Using MACE-MPA-0 calculations in MACE, one crystal at a time, we look among 12 crystals that contain zirconium for a mean nearest-neighbour distance of 2.340 Å, within 0.030 Å.

The table below gives the mean atomic mass of each candidate, which is known in advance.

```
candidate       structure  mean atomic mass (u)
ZrHfC2             P4/mmm                    73
ZrTi2NbN4             R3m                    42
ZrHfTi2NbN5          Imm2                    53
ZrGeO4              I-4m2                    38
Zr3Ta5N8             Amm2                    81
BaSr3Zr2Sn2O12       I4mm                    51
ZrMo3N4              P2/m                    54
Ba2SrZr2SnO9         P3m1                    54
Sc3Zr2HfFeTe2          Pm                    90
ZrSi3O8              C2/m                    25
Zr2HfTiSe8           Pmm2                    87
BaCaZr2O6           I-42m                    46
```

Earlier results for crystals that contain zirconium show that those with a higher mean atomic mass mostly have a larger mean nearest-neighbour distance, and we use this to guide the choice among the candidates.

The search opens with Sc3Zr2HfFeTe2, whose mean nearest-neighbour distance is 2.805 Å. This is too high, so we turn to a crystal with a lower mean atomic mass: ZrMo3N4, whose mean atomic mass is 54 u. It gives 2.192 Å. This is too low, so we turn to a crystal with a higher mean atomic mass: ZrHfC2, whose mean atomic mass is 73 u. It gives 2.345 Å. This crystal is therefore the one we were looking for.